Setting the Fermi velocity of PtSe2 (CdI2 type) by strain along [1-100] under uniaxial stress

Using SIESTA at the LDA level, we searched for the strain along [1-100] under uniaxial stress giving PtSe2 (CdI2 type) a Fermi velocity of 4.36 ×10⁵ m/s, within 0.01 ×10⁵ m/s. Only -2.4, -1.2, 0, +1.2 and +2.4 % can be used as settings for the runs.

A first calculation at 0 % yields 4.40 ×10⁵ m/s. The value is above the target. With only one point the direction is unclear, so a second run at +2.4 % was made, giving 4.51 ×10⁵ m/s.

Drawing a straight line through the last two results suggests about −0.9 %. The nearest setting we can use is −1.2 %, giving 4.36 ×10⁵ m/s. That falls within the tolerance, which ends the search after three runs.